Which of 8 crystals of space group Fm-3m has an elastic constant C11 of 168.99 GPa, within 10.00 GPa? The elastic constant C11 is calculated with r2SCAN in the unnamed plane-wave code, one candidate at a time. Below are the candidates with their mean nearest-neighbour distance, taken from earlier calculations.

\begin{tabular}{lr}
\hline
candidate & mean nearest-neighbour distance (Å) \\
\hline
Rb2WCl6 & 2.63 \\
Cs2WCl6 & 2.66 \\
K2WCl6 & 2.61 \\
TaAlPb2O6 & 2.11 \\
Cs2SeBr6 & 2.88 \\
MgMnF6 & 1.82 \\
LiAg7 & 2.89 \\
Ni7Cu & 2.47 \\
\hline
\end{tabular}

Earlier work on crystals of space group Fm-3m links mean nearest-neighbour distance to elastic constant C11. A larger mean nearest-neighbour distance mostly comes with a lower elastic constant C11. The choice of candidates follows this. We start with Cs2SeBr6, which gives 18.32 GPa. This is too low. The next candidate should have a smaller mean nearest-neighbour distance. Ni7Cu, at 2.47 Å, gives 290.22 GPa. A straight line through the two latest results hits the target at a mean nearest-neighbour distance of roughly 2.65 Å. The best match left is Cs2WCl6 with 2.66 Å. Its value is 18.36 GPa. The last two results, joined by a straight line, suggest a mean nearest-neighbour distance of about 2.55 Å. Next is K2WCl6, whose mean nearest-neighbour distance of 2.61 Å comes nearest. It gives 24.70 GPa. The search ends without a match. The results so far and the search rule place the wanted mean nearest-neighbour distance between 2.47 Å and 2.61 Å. None of the untried candidates falls in that range. The closest result was 290.22 GPa, for Ni7Cu.